We want to find the strain along [0001] under uniaxial stress at which Mg3Sb2 (P-3m1) has a volume per atom of 26.703 Å³, give or take 0.020 Å³. The runs use PET-OMat-S in UPET. Only the following settings are available for runs: -1.6, -0.8, 0, +0.8 and +1.6 %.

The first run, at 0 %, gives 26.546 Å³. We know that stretching a crystal usually gives it more volume. With the current value too low, the workflow steps to +0.8 % and obtains 26.656 Å³.

The direction is right and the step was too short. Going on to +1.6 %, we get 26.776 Å³. Between +0.8 % and +1.6 %, two adjacent settings, the result crosses 26.703 Å³, but neither lands within the tolerance. The nearest result is 26.656 Å³, from +0.8 %. Interpolating linearly between them gives an estimate of about +1.11 %.